# Which of the crystals of space group C2 has the wanted minimum direct gap

Which of 10 crystals of space group C2 has a minimum direct gap of 3.157 eV, within 0.200 eV? The minimum direct gap is calculated with PBE in SIESTA, one candidate at a time. For each candidate the mean nearest-neighbour distance is already known from earlier calculations:

```
candidate    mean nearest-neighbour distance (Å)
AlBN2                                       1.57
Al2GaIn2P5                                  2.43
LuYSi2O7                                    1.76
Al2GaIn2As5                                 2.53
Al2GaIn2N5                                  1.97
ZnSi2SnO7                                   1.72
MgZn2O3                                     2.00
Ta2ZnO6                                     1.90
Al2GaIn2Sb5                                 2.74
SiCO4                                       1.42
```

For crystals of space group C2, earlier results show that mean nearest-neighbour distance and minimum direct gap mostly move in opposite directions: a larger mean nearest-neighbour distance usually means a smaller minimum direct gap. The choice follows from this.

The search starts with MgZn2O3, which gives 1.541 eV.

The result is below the target. We therefore turn to a crystal with a smaller mean nearest-neighbour distance, namely AlBN2 (1.57 Å), and obtain 2.590 eV.

This is too low, so the next candidate should have a smaller mean nearest-neighbour distance: SiCO4, with 1.42 Å. It gives 4.611 eV.

Across three runs, no crystal was found that meets the requirement. The reasoning is as follows: the rule and the results gathered so far point to a mean nearest-neighbour distance between 1.42 Å and 1.57 Å, but none of the candidates still untried has a value in that window. The closest result was obtained for AlBN2, namely 2.590 eV.